Using PBEsol in SIESTA 5.4.2, I calculated the ionisation energy for one candidate at a time, to find which of 15 films that contain sodium reaches 7.4 eV within 0.1 eV.

The following table gives the band gap of the candidates, taken from earlier calculations.

| candidate | crystal structure | film | band gap (eV) |
|---|---|---|---|
| NaAgO(110) | I4/mmm | 13.2 Å | 1.5 |
| Na2In3AgS6(010) | C2/m | 11.3 Å | 2.0 |
| Na2Se3(110) | Cmc2_1 | 17.3 Å | 0.7 |
| NaClO4(001) | Cmcm | 14.2 Å | 5.6 |
| NaInI2(010) | – | 12 Å, Na at the surface | 1.4 |
| K4NaCl5(001) | I4/m | 6.1 Å | 5.5 |
| NaCl(001) | rock salt | 14.0 Å | 5.2 |
| Na3AgO2(111) | – | 13 Å, Ag at the surface | 0.2 |
| NaCuSe(100) | P4/nmm | 8.1 Å | 0.4 |
| Na2PtH6(111) | Fm-3m | 12.5 Å | 3.6 |
| Na2O(111) | – | 13 Å, Na at the surface | 1.8 |
| NaScTeS(11-20) | R3m | 6.0 Å | 0.9 |
| NaLi9O5(311) | – | 14 Å, Na at the surface | 1.8 |
| KNaPtC2(11-20) | – | 10 Å, Na at the surface | 0.3 |
| Na2TaNbO6(11-20) | R-3 | 5.5 Å | 3.4 |

For films that contain sodium, earlier results indicate that the ionisation energy is mostly higher where the band gap is larger. The choice of candidates followed this.

Starting with Na2Se3(110), I obtained an ionisation energy of 4.7 eV. To bring the value up, the next crystal needed a larger band gap. I took Na2PtH6(111), with 3.6 eV, and the result was 5.7 eV. That is too low, so I took a crystal with a larger band gap next: NaClO4(001), with a band gap of 5.6 eV. It gave 7.4 eV. This crystal is therefore the one sought, found after three runs.